Among 8 crystals with the Heusler structure that contain cadmium, we searched for one with an elastic constant C44 of 44.2 GPa, within 0.3 GPa, calculating one candidate at a time with GPAW at the PBEsol level.

The formation energy of each candidate is known from earlier calculations and is listed in the following table.

| candidate | formation energy (eV/atom) |
|---|---|
| Li2CdSi | -0.1508 |
| Mg2CdAu | -0.3741 |
| Mg2CdAg | -0.1781 |
| CaCdPd2 | -0.5246 |
| Li2CdGe | -0.2622 |
| CaCdAu2 | -0.5549 |
| Li2InCd | -0.2872 |
| Li2CdSn | -0.3375 |

Since earlier results for crystals with the Heusler structure that contain cadmium show that a higher formation energy mostly goes with a higher elastic constant C44, the candidates are chosen with this in mind.

The first candidate is Mg2CdAg, with a calculated elastic constant C44 of 51.3 GPa. As the result is too high, Li2CdSn was taken next because of its lower formation energy, -0.3375 eV/atom, and it gives 44.3 GPa. The search therefore ends with this crystal, which is the one that was sought.